Which of 9 crystals that contain strontium has an elastic constant C12 of 32.64 GPa, within 4.00 GPa? Candidates are calculated one after another with PET-OMat-S in UPET 0.3.1.

From earlier calculations, the mean nearest-neighbour distance of every candidate is already known:

| candidate | structure | mean nearest-neighbour distance (Å) |
|---|---|---|
| Sr2PH | P3m1 | 2.7213 |
| SrScMnFeO6 | R3 | 2.0245 |
| Sr2VPtO6 | P4/mmm | 2.1184 |
| SrRu2SnO6 | Fm-3m | 2.1481 |
| SrZn2Si2 | P-3m1 | 2.6299 |
| Sr2LaIn | Heusler | 3.6767 |
| SrCaTe2 | P4/mmm | 3.2862 |
| SrZn3Ga | I4mm | 2.7501 |
| SrSnO3 | cubic perovskite | 2.2264 |

Among crystals that contain strontium, a larger mean nearest-neighbour distance has mostly gone with a lower elastic constant C12 in earlier results, and the search uses this to choose. SrSnO3 comes first. Its elastic constant C12 is 76.17 GPa. Since the result exceeds the target, SrZn3Ga follows, its mean nearest-neighbour distance being larger at 2.7501 Å. The result is 13.67 GPa. From a linear estimate the target lies near a mean nearest-neighbour distance of 2.5911 Å. Among the candidates left, SrZn2Si2 at 2.6299 Å is closest. It returns 33.42 GPa. With this result, the crystal sought has been found, and the search stops after three runs.